**Screening films that contain silicon by work function**

We calculate the work function of 9 films that contain silicon one by one with LDA in CP2K until one reaches 4.583 eV within 0.040 eV. For each candidate, the mean nearest-neighbour distance is already known from earlier calculations:

<table>
<tr><th>candidate</th><th>crystal structure</th><th>film</th><th>mean nearest-neighbour distance (Å)</th></tr>
<tr><td>TiNiSi2(100)</td><td>Pmmn</td><td>3.8 Å</td><td>2.3063</td></tr>
<tr><td>Ti2SiGe(100)</td><td>C2/m</td><td>4.3 Å</td><td>2.5891</td></tr>
<tr><td>CoNiSi4(11-20)</td><td>R-3m</td><td>3.8 Å</td><td>2.2621</td></tr>
<tr><td>NiSi(001)</td><td>P2_13</td><td>6.7 Å</td><td>2.2686</td></tr>
<tr><td>CaZrSi2(010)</td><td>–</td><td>8 Å, Ca at the surface</td><td>2.6127</td></tr>
<tr><td>ZrTiSi2Ge2(110)</td><td>F222</td><td>6.5 Å</td><td>2.4972</td></tr>
<tr><td>ZrCo2Si2(100)</td><td>I4/mmm</td><td>3.7 Å</td><td>2.2860</td></tr>
<tr><td>Si2Ge2SnC(100)</td><td>Imm2</td><td>5.6 Å</td><td>2.0684</td></tr>
<tr><td>Ni2SiGe(010)</td><td>P2_1/m</td><td>6.7 Å</td><td>2.2439</td></tr>
</table>

The choice follows a trend from earlier results for films that contain silicon: where the mean nearest-neighbour distance is larger, the work function is mostly smaller. We calculate CaZrSi2(010) first and obtain 3.819 eV. We continue with ZrCo2Si2(100), whose mean nearest-neighbour distance is smaller at 2.2860 Å, because the last result is too low. This yields 4.860 eV. The result is too high. A larger mean nearest-neighbour distance points to ZrTiSi2Ge2(110), with 2.4972 Å, and the calculation gives 4.457 eV. The result is too low. A smaller mean nearest-neighbour distance points to TiNiSi2(100), with 2.3063 Å, and the calculation gives 4.851 eV. None of the untried candidates has a mean nearest-neighbour distance between 2.3063 Å and 2.4972 Å, the range in which the results so far and the search rule place the wanted crystal. The search therefore ends after four runs without finding it. The closest value belongs to ZrTiSi2Ge2(110), at 4.457 eV.